We need the biaxial strain in the (001) plane that brings the mean nearest-neighbour distance of Si2GeSn (P-4m2) to 2.4691 Å, within 0.0020 Å. Runs are made with LDA in GPAW. Runs are possible at -2, -1, 0, +1 and +2 % only.

First run, at +1 %: 2.4630 Å. The value so far is too low. Since stretching a crystal usually moves its atoms apart, the next setting is +2 %. It gives 2.4731 Å. No available setting hits the target. 2.4691 Å lies between the results of the adjacent settings +1 % and +2 %, and both are outside the tolerance. The nearer one is +2 %, at 2.4731 Å. A linear estimate places the target at about +1.6 %.